Problem: find the pressure for which the volume per atom of GaIn5Sb6 (P3m1) equals 31.139 Å³ within a tolerance of 0.200 Å³. Calculations use r2SCAN in VASP 6.6.1. Consider only 0, 2, 4, 6 and 8 GPa, since runs at any other setting are not possible here.

Start with 0 GPa. The result is 34.222 Å³.

The current result is too high. It is known that pressure lowers the volume per atom. The search therefore moves to 4 GPa, which gives 31.725 Å³.

The last step went the right way but not far enough. The next run is at 8 GPa, further on, and gives 29.956 Å³.

A linear estimate based on the last two runs gives about 5.3 GPa. At 6 GPa, the nearest available setting, the result is 30.773 Å³.

The target 31.139 Å³ is bracketed by the adjacent settings 4 GPa and 6 GPa, but no setting gives a result within the tolerance. Of the two, 6 GPa is closer, at 30.773 Å³. A linear estimate places the target at about 5.2 GPa.